At which strain along [001] under uniaxial stress does the transverse strain of TiSi (Pnma) come to -0.288 %, within 0.030 %? We answer this with calculations using PET-MAD-S 1.6 in UPET. The settings available for the runs were -1.5, -0.75, +0.75 and +1.5 %, and no others.

The search begins at +0.75 %, with a result of -0.145 %.

The value so far is too high. Since a crystal that is stretched in one direction usually shrinks across it, the next setting should lie on the side that corrects this, so we try +1.5 %, which gives -0.297 %.

With this result inside the tolerance, we can stop the search.